### Tuning the effective electron mass of Si5SnN8 (Pm) through the share of Si replaced by Ge

Our aim is an effective electron mass of 0.242 mₑ for Si5SnN8 (Pm), within 0.006 mₑ, by choosing the share of Si replaced by Ge. We find the right setting through HSE06 calculations done with the unnamed plane-wave code. Keep in mind that runs are possible at 40, 60, 80 and 100 % and at no other settings.

At 80 %, the first calculation yields 0.283 mₑ. We are too high so far, but one point alone does not show the direction. A run at 100 % gives 0.246 mₑ. This is within the tolerance, so the search ends here.